### Looking through crystals of space group Imm2 that contain arsenic for a given maximum zone-centre phonon frequency without LO shift

The task is to find, among 13 crystals of space group Imm2 that contain arsenic, one with a maximum zone-centre phonon frequency without LO shift of 232.2 cm⁻¹ (within 6.0 cm⁻¹). Candidates are calculated one by one using GFN1-xTB in tblite 0.8.0. The mean atomic mass of each candidate is known in advance and listed here.

```
candidate   mean atomic mass (u)
Al3As2P                       44
Ga2InAs3                      80
Al6GaAs6P                     51
Ga2InAsP2                     65
In5As3P2                      86
Ga5AsP4                       55
Al6GaAs6N                     50
In5SbAs2P2                    91
Al5As2P3                      38
In3AsP2                       80
In5AsP4                       77
Al5AsP4                       33
In5SbAs4                     100
```

In earlier results for crystals of space group Imm2 that contain arsenic, the maximum zone-centre phonon frequency without LO shift was mostly lower where the mean atomic mass was higher. This helps decide which candidate to try.

The first candidate is Ga2InAs3. Its maximum zone-centre phonon frequency without LO shift comes out at 253.1 cm⁻¹. Since the result is too high, we turn to In5As3P2, which has a higher mean atomic mass (86 u). It gives 341.1 cm⁻¹. The rule of thumb fails for In5As3P2, whose result moved away from the target. The mean atomic mass is clearly not the whole story. Since the result is too high, we turn to In5SbAs4, which has a higher mean atomic mass (100 u). It gives 231.1 cm⁻¹. This is the crystal we were looking for, so the search stops here.